This search goes through 14 crystals that contain tellurium to find a Fermi velocity of 4.425 ×10⁵ m/s within 0.200 ×10⁵ m/s. The calculations use vdW-DF-cx in SIESTA, one candidate at a time. Previous calculations give the mean nearest-neighbour distance of all candidates. They are shown in the following table.

```
candidate,mean nearest-neighbour distance (Å)
SnTe2 (CdI2 type),3.073
CdTe (rock salt),3.022
InSnTe2 (P4/mmm),3.152
GaInTe2 (R-3m),3.025
PtTeS (P3m1),2.556
CuGeAsTe (R3m),2.460
HgZnTe2 (R-3m),2.913
SnTe2 (R-3m),3.029
HfTe2 (CdI2 type),2.883
AgInTe2 (R3m),2.761
PtTe (R-3m),2.645
GaSnTe2 (P4/mmm),3.082
ZnCdTe2 (R-3m),2.918
ZnSnTe2 (P4mm),2.864
```

Among crystals that contain tellurium, a larger mean nearest-neighbour distance mostly goes with a higher Fermi velocity. This is known from earlier results. We use it to choose the next candidate.

The first candidate is PtTe, with a Fermi velocity of 7.455 ×10⁵ m/s.

The result is above the target. A smaller mean nearest-neighbour distance is chosen next: CuGeAsTe, with 2.460 Å, which gives 4.353 ×10⁵ m/s.

This crystal meets the target within the tolerance. The search is complete.